This search goes through 11 sheets that contain cadmium one at a time, calculating the effective electron mass with PBE+D3(BJ) in VASP 6.6.1, until one reaches 0.335 mₑ within 0.010 mₑ. From earlier work, the band gap of each candidate is as follows.

| candidate | form | band gap (eV) |
|---|---|---|
| Cd3HgBr3Cl5 | 2 layers | 2.5 |
| CdCl2 | 5 layers | 3.5 |
| MgCd2Cl6 | single layer | 4.1 |
| CdH2O2 | 2 layers | 2.0 |
| CdSnS2 | single layer | 0.9 |
| Cd2SbPS6 | 2 layers | 1.3 |
| CdMoTeO6 | 2 layers | 3.1 |
| MgCdH4O4 | single layer | 2.5 |
| CdI2 | 2 layers | 2.3 |
| ZnCd3Se4 | single layer | 2.0 |
| ZnCd2Cl6 | single layer | 4.0 |

For sheets that contain cadmium, earlier data show a larger effective electron mass mostly accompanying a larger band gap. That trend informs which candidate comes next. We begin with Cd3HgBr3Cl5. Its effective electron mass is calculated as 0.558 mₑ. As the result is above the target, the next candidate should have a smaller band gap. Cd2SbPS6, at 1.3 eV, comes out at 0.211 mₑ. Since that is too low, CdH2O2 is run next for its larger band gap (2.0 eV). It gives 0.337 mₑ. That is the one. Three runs in all.